# Picking out one of the crystals that contain tantalum with a given minimum direct gap

Here there are 17 crystals that contain tantalum, and the goal is the one whose minimum direct gap comes to 0.7 eV, within 0.1 eV. Each candidate is calculated separately with optB88-vdW, using SIESTA 5.4.2. Here is the formation energy for each candidate, taken from earlier calculations:

| candidate | formation energy (eV/atom) |
|---|---|
| LaTaN2O (Fmmm) | -2.377 |
| Ta2O5 (Cmmm) | -3.149 |
| Ta2O5 (I4/mmm) | -2.957 |
| BaNaZrTaO6 (F-43m) | -3.332 |
| KLiTaNbO6 (C2) | -2.891 |
| K2TaNbO6 (P4/mmm) | -3.061 |
| YTaBr7F (P1) | -1.948 |
| YTaBr7Cl (P1) | -1.757 |
| TaSbN2O (Fmmm) | -1.088 |
| LiTaNbAgO6 (C2) | -2.539 |
| Na2TaNbO6 (P4/mmm) | -2.960 |
| TaBiBr8 (P2/m) | -1.170 |
| YTaIBr7 (P1) | -1.663 |
| TaSbO5 (I4mm) | -1.868 |
| Rb2TaNbO6 (P4/mmm) | -2.987 |
| Ta2O5 (Pmm2) | -3.135 |
| TaNbO5 (I4mm) | -2.832 |

Earlier results for crystals that contain tantalum show that a higher formation energy mostly goes with a smaller minimum direct gap, and we use that to pick the next candidate. First up is LiTaNbAgO6, which gives 2.6 eV. The result is too high, so a crystal with a higher formation energy comes next: TaSbN2O, with a formation energy of -1.088 eV/atom. It gives 0.3 eV. Following a straight line through the last two results lands at a formation energy near -1.340 eV/atom. TaBiBr8, at -1.170 eV/atom, is the nearest remaining match, and it gives 0.7 eV. This is the one we wanted, and the search ends after three runs.